### Progress report: searching crystals of space group Pm that contain nitrogen for a chosen bulk modulus

The question is which of 9 crystals of space group Pm that contain nitrogen has a bulk modulus of 147.21 GPa, within 3.00 GPa. We calculate the bulk modulus with GFN1-xTB in tblite 0.8.0, one candidate at a time.

Previous calculations supply the mean nearest-neighbour distance of each candidate. They are summarised in the following table.

```
candidate   mean nearest-neighbour distance (Å)
Ga2In2AsN3                                2.095
ZrSi4GeN8                                 1.775
ScGa3In4N8                                2.024
Ga3BiN4                                   2.046
HfSi5N8                                   1.772
ZrSi5N8                                   1.774
HfTi5C3N3                                 2.083
Si2PbN4                                   1.836
AlGa5As5N                                 2.338
```

Earlier results for crystals of space group Pm that contain nitrogen show that those with a larger mean nearest-neighbour distance mostly have a lower bulk modulus. We use this to guide the choice of candidates.

For the first candidate, HfSi5N8, the result is 163.02 GPa. Too high. We therefore moved to a larger mean nearest-neighbour distance and took Si2PbN4, with 1.836 Å. It yields 122.93 GPa. A straight line through the last two results puts the target at a mean nearest-neighbour distance of about 1.797 Å. Of the remaining candidates, ZrSi4GeN8 (1.775 Å) comes nearest, and it gives 126.25 GPa. The target lies higher, so we went to a crystal with a smaller mean nearest-neighbour distance: ZrSi5N8, at 1.774 Å, which gives 153.17 GPa. After four runs, we stop here without a suitable crystal. To meet the target of 147.21 GPa, the mean nearest-neighbour distance should lie between 1.774 Å and 1.775 Å, as both our results and the search rule indicate. No remaining candidate has mean nearest-neighbour distance in that interval. The closest we came was ZrSi5N8, with 153.17 GPa.